### A target maximum atomic spin moment among crystals of space group P4/mmm that contain germanium

Which of 11 crystals of space group P4/mmm that contain germanium has a maximum atomic spin moment of 1.76 μB, within 0.08 μB? We calculated the maximum atomic spin moment for one candidate at a time with PBE in GPAW 26.7.0. Earlier calculations give the density of states near the Fermi level of each candidate:

| candidate | DOS within 0.2 eV of the Fermi level (states/eV per atom) |
|---|---|
| AlNi6Ge | 0.802 |
| Mn6GeSn | 1.085 |
| Fe6PtGe | 0.790 |
| FeGe2 | 0.501 |
| Co2SiGe | 0.533 |
| TiCoGe2 | 0.693 |
| HfVGe2 | 0.891 |
| Co5Si3Ge2 | 0.599 |
| Mn6GeSnC2 | 0.759 |
| LaMn2Ge2C | 0.652 |
| Mn6GePb | 0.977 |

The choice is guided by earlier results for crystals of space group P4/mmm that contain germanium: in these, a higher density of states near the Fermi level usually comes with a larger maximum atomic spin moment.

The search starts with Mn6GePb, giving 2.33 μB.

That is too high, so next is a crystal with a lower density of states near the Fermi level: AlNi6Ge, at 0.802 states/eV per atom. It gives 0.22 μB.

A linear estimate from the last two points suggests a density of states near the Fermi level near 0.930 states/eV per atom. The closest remaining candidate is HfVGe2, at 0.891 states/eV per atom, giving 0.91 μB.

The closest result was 2.33 μB, obtained for Mn6GePb. That is not close enough, as the results and the guiding rule indicate a density of states near the Fermi level between 0.891 states/eV per atom and 0.977 states/eV per atom, and no candidate left untried lies in that range. The search therefore closes without a result.